Using PET-OMAD-S in UPET 0.3.1, we calculate the transverse speed of sound of one candidate after another from 9 crystals that contain germanium until one comes within 0.060 km/s of 2.542 km/s.

The mean atomic mass is already known for every candidate and is listed in the table below.

```json
[
  {"candidate": "GeSn", "structure": "P2_1", "mean atomic mass (u)": 96},
  {"candidate": "Ti3TaSi2Ge2", "structure": "Pmmm", "mean atomic mass (u)": 66},
  {"candidate": "GeTe", "structure": "rock salt", "mean atomic mass (u)": 100},
  {"candidate": "HfVSiGe", "structure": "Cm", "mean atomic mass (u)": 83},
  {"candidate": "NiGe2", "structure": "fluorite", "mean atomic mass (u)": 68},
  {"candidate": "La3Ge2N3O4", "structure": "Immm", "mean atomic mass (u)": 56},
  {"candidate": "Si8GeSn", "structure": "R3m", "mean atomic mass (u)": 42},
  {"candidate": "SiGe3Sn2", "structure": "P3m1", "mean atomic mass (u)": 81},
  {"candidate": "Li13Ge5", "structure": "P-3m1", "mean atomic mass (u)": 25}
]
```

Within crystals that contain germanium, earlier calculations suggest that a higher mean atomic mass usually comes with a lower transverse speed of sound. That tendency guides which candidate is tried next.

For the first candidate, NiGe2, the transverse speed of sound comes out at 2.045 km/s.

That is too low, so the next candidate is a crystal with a lower mean atomic mass: La3Ge2N3O4, whose mean atomic mass is 56 u. It gives 3.886 km/s.

From the last two results, a straight line suggests a mean atomic mass of about 65 u. The remaining candidate closest to this is Ti3TaSi2Ge2 (66 u), giving 2.511 km/s.

This crystal meets the requirement, and the search is complete.